# Finding the pressure that gives NaAlSi (P4/nmm) a prescribed linear thermal expansion coefficient at 300 K

At what pressure does the linear thermal expansion coefficient at 300 K of NaAlSi (P4/nmm) come to 12.2 ×10⁻⁶/K? A result within 0.4 ×10⁻⁶/K is accepted, and each run is made with PBEsol in VASP. Only a limited set of settings is available for the calculations, namely 0, 2, 4 and 6 GPa.

A starting value of 16.0 ×10⁻⁶/K is obtained at 2 GPa. The value exceeds the target, but one run does not show which way to go. A further run at 0 GPa is made, and 19.3 ×10⁻⁶/K is obtained. A straight line through the last two runs reaches the target at about 4.3 GPa. The nearest available setting is 4 GPa, which gives 13.6 ×10⁻⁶/K. Since the last step did not go far enough, 6 GPa is tried next, in the same direction. The result is 12.0 ×10⁻⁶/K. The target of 12.2 ×10⁻⁶/K is thus met within the tolerance, and the search is complete after four runs.